# Matching a desired mean nearest-neighbour distance within a set of crystals of space group C2/m

The question here is which of 14 crystals of space group C2/m has a mean nearest-neighbour distance of 2.06 Å, within 0.05 Å. The mean nearest-neighbour distance is calculated with PBE in VASP, one candidate at a time. The mean atomic mass of each candidate is already known and is listed below.

| candidate | mean atomic mass (u) |
|---|---|
| MgAl10In | 34 |
| Ba2RuSnO6 | 59 |
| Sr2TaGaO6 | 52 |
| TiNb3S8 | 49 |
| MgZn2Hg2O5 | 64 |
| Hf4CuAu | 162 |
| Na2VPtO4 | 44 |
| V3CrO8 | 28 |
| Sr2MgB2O6 | 29 |
| HfWMo2N4 | 76 |
| MnH4Cl2O2 | 18 |
| ZnAg2SnO4 | 58 |
| GdGaO3 | 55 |
| In2Au3Sn2 | 151 |

Earlier results help here. Among crystals of space group C2/m, those whose mean atomic mass is higher mostly have a mean nearest-neighbour distance that is larger, and this guides the choice.

We begin with Na2VPtO4, which gives 1.95 Å. Being below the target, this points to a higher mean atomic mass, so we try GdGaO3 at 55 u. It yields 2.04 Å. This is the crystal we wanted, and the search ended after two runs.